# Biaxial strain in the (010) plane needed for the target volume per atom of Li2NiW2O8 (P-1)

This report tracks a search for the biaxial strain in the (010) plane that brings the volume per atom of Li2NiW2O8 (P-1) to 10.702 Å³ within 0.020 Å³, using PET-OMat-S in UPET. Only the settings -1, 0, +1 and +2 % are available for runs.

The first run, at +2 %, gives 11.144 Å³.

It is known that stretching a crystal usually gives it more volume. With the value too high, the next setting is 0 %, and it gives 10.849 Å³.

The last two runs, joined by a straight line, point to about -1.0 %. The nearest setting available is -1 %, which gives 10.708 Å³.

This is within tolerance of the target, so the search ends.